**Tuning the band gap of SiGeO4 (P6_3) by pressure**

The study seeks the pressure at which SiGeO4 (P6_3) has a band gap of 7.586 eV, within 0.008 eV. We run G0W0@PBE in VASP 6.6.1 to find it. A relaxation with PBE precedes these calculations and fixes the structures. Runs are available at 0, 3, 9 and 12 GPa and at no other setting.

A first calculation at 3 GPa gives 7.489 eV.
The first value falls below the target, and a single run leaves the direction open. A run at 12 GPa gives 7.582 eV.
The result lies within the tolerance, which ends the search after two runs.